The goal is a mean nearest-neighbour distance of 3.3452 Å, within 0.0300 Å. The candidates are 11 crystals that contain indium. We calculate them one after the other with PBE, using the unnamed code.

The mean atomic mass of each candidate is already known. It is listed below.

```
candidate           mean atomic mass (u)
In2AsN (R3m)                          80
In4NiAg (I422)                       104
Al2In3As5 (R3m)                       77
InCu (P4/mmm)                         89
Al2GaInN4 (P3m1)                      37
GaInCdO4 (Imma)                       52
InCuO (Cmme)                          65
In6Sb2AsP3 (P31m)                     92
In5Sb3 (I4/mmm)                      117
Gd3Sc4InO12 (P3m1)                    48
In3Ni2 (P-3m1)                        92
```

We use a trend from earlier results. In crystals that contain indium, a higher mean atomic mass usually comes with a larger mean nearest-neighbour distance. First we calculate In2AsN. Its mean nearest-neighbour distance is 2.3207 Å. The result is too low. Next comes a crystal with a higher mean atomic mass. We take In5Sb3 (117 u) and get 3.3340 Å. This is the crystal we were looking for.